# Which of the crystals of four elements reaches the wanted formation energy

The question here is which of 11 crystals of four elements has a formation energy of -2.95 eV/atom, within 0.10 eV/atom. The formation energy was calculated with MACE-MPA-0+D3(BJ) in MACE 0.3.16, for one candidate at a time.

Before the search, the mean atomic mass of each candidate was already available. It is listed below.

```
candidate,structure,mean atomic mass (u)
HfTi2GeO8,P2/m,40
CsZr2BiO6,P4/mmm,62
Sr2HfSnO6,P4/mmm,57
In2CdSe3S,P1,87
ZrHfPb2O6,P4mm,78
Zr2TiSe3S3,P3m1,63
NbCu3Se2S2,Cmm2,63
NbAu3Te3Se,R3m,143
CuBiSeCl2,Cmcm,84
CdAg2SiTe4,I-42m,108
Zn4CdTeSe4,Imm2,82
```

Among crystals of four elements, a higher mean atomic mass mostly goes with a higher formation energy, according to earlier results. This guides which candidate to try next.

A first calculation for Zr2TiSe3S3 gives -1.41 eV/atom.

Too high a value calls for a lower mean atomic mass. The next candidate is HfTi2GeO8, at 40 u, and it gives -2.99 eV/atom.

This meets the target: HfTi2GeO8 gives -2.99 eV/atom. In total, two runs were made.